Search over biaxial strain in the (001) plane for a set density of ZrTiSi2Ge2 (C2)

ZrTiSi2Ge2 (C2): which biaxial strain in the (001) plane gives a density of 5.52 g/cm³, to within 0.02 g/cm³? Calculations with PET-OMat-S in UPET should answer this. We are restricted to 0, +1, +2 and +3 %. Any other setting cannot be run.

Run 1, at 0 %, gives 5.73 g/cm³. The result is too high, and stretching a crystal usually lowers its density. Moved to +2 % accordingly, which gives 5.55 g/cm³.

Moving on in the same direction to +3 %, since the last step fell short, gives 5.46 g/cm³. Neither +2 % nor +3 % is within tolerance, though the target (5.52 g/cm³) lies between their results and the two are neighbouring settings. The closer of the two is +2 %, with 5.55 g/cm³. By straight-line interpolation the target would be reached near +2.3 %.